Calculations with PBEsol in VASP 6.6.1 determine at which pressure the maximum zone-centre phonon frequency without LO shift of SiGe (Pmma) reaches 500.91 cm⁻¹, to within 2.00 cm⁻¹. The accessible settings are limited to 0, 1.5, 3 and 6 GPa.

A first calculation at 0 GPa returns 479.74 cm⁻¹. Starting from an end of the range gave a value that was too low. All remaining settings lie on one side, and 1.5 GPa is next. The result is 490.31 cm⁻¹. A straight line through the two latest results meets the target near 3.0 GPa, so the next run uses 3 GPa and gives 500.31 cm⁻¹. The value falls within the tolerance, and no further runs are needed.